## The elastic constant C13 of crystals of space group P6_3/mmc that contain silicon: a search for a target value

Among 10 crystals of space group P6_3/mmc that contain silicon, we look for an elastic constant C13 of 93.72 GPa. Anything within 4.00 GPa will do. The elastic constant C13 comes from PET-MAD-S 1.6 calculations in UPET, done for one candidate after another.

Before we start, here is the volume per atom of each candidate, taken from earlier calculations.

```json
[
  {"candidate": "Ti3SiB2", "volume per atom (Å³)": 13.13},
  {"candidate": "MgHfSi", "volume per atom (Å³)": 17.53},
  {"candidate": "Si", "volume per atom (Å³)": 20.19},
  {"candidate": "Ti3AlSi2", "volume per atom (Å³)": 17.00},
  {"candidate": "Ti2SiN", "volume per atom (Å³)": 12.40},
  {"candidate": "NaSiPb", "volume per atom (Å³)": 23.81},
  {"candidate": "NaCuSi", "volume per atom (Å³)": 20.47},
  {"candidate": "CuAgSi", "volume per atom (Å³)": 14.49},
  {"candidate": "V4SiC3", "volume per atom (Å³)": 10.10},
  {"candidate": "CdSiPb", "volume per atom (Å³)": 23.45}
]
```

We can use a trend seen in crystals of space group P6_3/mmc that contain silicon. Those with a larger volume per atom mostly have a lower elastic constant C13. We begin with CdSiPb. Its calculated elastic constant C13 is 35.52 GPa. Since the value is too low, a crystal with a smaller volume per atom is chosen next. This is MgHfSi, with 17.53 Å³, and it gives 61.76 GPa. A linear estimate from the last two results points to a volume per atom near 10.32 Å³. The closest remaining candidate is V4SiC3, with 10.10 Å³. Its result is 127.16 GPa. From a straight line through the last two results, we expect the target near a volume per atom of 13.90 Å³. Among those left, CuAgSi is nearest, with 14.49 Å³. There we get 91.07 GPa. That is our crystal. In total we made four runs.